### Search among films that contain oxygen for a given ionisation energy

This section searches 10 films that contain oxygen for one with an ionisation energy of 3.00 eV to within 0.20 eV, calculating the ionisation energy of each candidate in turn with r2SCAN+D3(BJ) in VASP. The calculations used structures previously relaxed with PBEsol.

Values of the band gap from earlier calculations are given for each candidate in the table below.

```
candidate	crystal structure	film	band gap (eV)
CdO(11-20)	wurtzite	7.3 Å	1.01
AlGa2InO6(100)	–	12 Å, In at the surface	2.97
LaZnSbO(100)	–	8 Å, Sb at the surface	0.77
AlGaO3(100)	–	12 Å, Al at the surface	3.86
MgO(10-10)	wurtzite	14.3 Å	3.51
Bi2SO2(101)	I4/mmm	10.9 Å	2.05
La2Zn2BiSbO2(100)	–	8 Å, Bi at the surface	0.46
Bi2TeO2(101)	–	8 Å, Bi at the surface	1.25
InCuO2(11-20)	P6_3/mmc	6.6 Å	0.57
Mg2Si2SO5(100)	–	12 Å, S at the surface	3.08
```

The selection uses a trend seen in earlier results for films that contain oxygen: a larger band gap mostly comes with a higher ionisation energy.

Run 1: Bi2TeO2(101), ionisation energy 4.27 eV.

This is too high, so a crystal with a smaller band gap is next: La2Zn2BiSbO2(100), with a band gap of 0.46 eV. It gives 2.88 eV.

This is within the tolerance of the target, so this crystal is the one sought.